Of 11 films that contain cadmium, one with an ionisation energy of 5.7 eV, within 0.1 eV, is sought. Each candidate is calculated in turn with HSE06 in VASP 6.6.1. Structures: relaxed with r2SCAN before these calculations.

For each candidate, the band gap is already available from earlier calculations:

| candidate | crystal structure | film | band gap (eV) |
|---|---|---|---|
| MgZn2CdS4(010) | Cm | 3.9 Å | 4.07 |
| Be4CdSe2S3(11-20) | R3m | 3.6 Å | 4.25 |
| CdSb(010) | Pbca | 4.1 Å | 1.51 |
| Cd2TeS(11-20) | R3m | 8.7 Å | 2.25 |
| MgCdAsCl(11-20) | P3m1 | 6.6 Å | 1.45 |
| CdPb4Te5(110) | I4/m | 21.2 Å | 1.00 |
| HgCdTe2(11-20) | R3m | 4.7 Å | 2.28 |
| Cd4Te2SeS(11-20) | R3m | 8.8 Å | 2.18 |
| BaCdPF(100) | P4/nmm | 10.9 Å | 1.66 |
| MgCd3O4(010) | Amm2 | 8.6 Å | 1.93 |
| CdHg2Te2Se(11-20) | P3m1 | 9.2 Å | 1.54 |

In earlier results for films that contain cadmium, the ionisation energy is mostly higher where the band gap is larger. This is used to select among the candidates. The first candidate is CdSb(010). Its ionisation energy: 4.9 eV. Too low. Next candidate, larger in band gap: HgCdTe2(11-20) (2.28 eV), with 5.7 eV. The target is 5.7 eV, and this crystal meets it. Total: two runs.